## Computational screening of crystals of space group P2/m that contain nitrogen by density

One at a time, 14 crystals of space group P2/m that contain nitrogen are calculated with PET-OMAD-S in UPET until one gives a density of 11.833 g/cm³ within 0.300 g/cm³.

Each candidate's mean atomic mass, available beforehand, is tabulated below.

| candidate | mean atomic mass (u) |
|---|---|
| Sc4Al2GaInN8 | 33.15 |
| YGa5N6 | 43.46 |
| YSc2AlN4 | 32.73 |
| Nb2PNO | 49.36 |
| TaNbN2 | 75.47 |
| Zr2TiN3 | 45.39 |
| ScAlIn2N4 | 44.70 |
| LuScIn2N4 | 63.20 |
| ZrTiN2 | 41.78 |
| YSc2InN4 | 43.71 |
| Y6ScAlN8 | 44.84 |
| YAl2InN4 | 39.21 |
| Ta6CN5 | 97.31 |
| YScAlGaN4 | 35.82 |

Among crystals of space group P2/m that contain nitrogen, a higher mean atomic mass has mostly gone with a higher density in earlier results. The choice of candidates follows this trend.

The calculation for Zr2TiN3 comes first and returns 6.840 g/cm³. A higher mean atomic mass is needed, and TaNbN2 (75.47 u) is calculated next, returning 11.937 g/cm³. After two runs, TaNbN2 is found to give 11.937 g/cm³, which meets the target.